**Finding the right electronic permittivity among crystals of two elements**

To find which of 10 crystals of two elements has an electronic permittivity of 1.72 within 0.30, we run PBEsol calculations in Quantum ESPRESSO, one candidate at a time.

From earlier calculations, we have the following values of minimum direct gap for the candidates.

\begin{tabular}{lr}
\hline
candidate & minimum direct gap (eV) \\
\hline
Li3Sb (Fm-3m) & 2.450 \\
BeF2 (P3\_121) & 8.494 \\
Al2O3 (Cmc2\_1) & 4.161 \\
Li3Sb (P6\_3/mmc) & 1.832 \\
LiBr (wurtzite) & 4.827 \\
LiN3 (R-3m) & 4.138 \\
RbBr (zinc blende) & 4.267 \\
BeS (NiAs type) & 3.411 \\
ZnF2 (P6\_222) & 4.199 \\
RbH (rock salt) & 2.695 \\
\hline
\end{tabular}

For crystals of two elements, a larger minimum direct gap has mostly gone along with a lower electronic permittivity in earlier results. That trend guides which candidate to try. First up is Li3Sb (P6_3/mmc), which gives 8.28. Too high, so a larger minimum direct gap is called for. The next choice is LiBr, at 4.827 eV, and it yields 2.84. With the result above the target, we try BeF2, whose minimum direct gap of 8.494 eV is larger. Its result is 1.82. That makes it the crystal the search was after, and it ends after three runs.